### Screening of crystals of space group C2/m for a target Debye temperature

MACE-MPA-0 calculations in MACE 0.3.16 are used to identify, among 11 crystals of space group C2/m, a crystal whose Debye temperature equals 479.7 K within 5.0 K. One candidate is calculated at a time.

For each candidate, the volume per atom obtained in earlier calculations is summarised in the table below.

```
candidate  volume per atom (Å³)
ZrHf3N4                    11.8
Ba2ZrRuO6                  14.7
Li2ScSbS4                  19.4
Co8BC3                      9.2
MgTa2O6                    12.8
Mg4HfTiO8                  11.5
MnNi2Pt                    12.9
Sc2Sn2O7                   14.8
LiCu7O4                    13.1
V2NiS4                     14.8
NaScSn2O6                  14.7
```

Among crystals of space group C2/m, a lower Debye temperature has mostly been found together with a larger volume per atom in earlier work. The selection is guided accordingly.

1. The search begins with Sc2Sn2O7, for which a Debye temperature of 386.4 K is calculated.
2. As the result is too low, ZrHf3N4 is calculated next, its volume per atom of 11.8 Å³ being smaller. It yields 479.2 K.

This result is within the tolerance, so this crystal was identified as the one sought.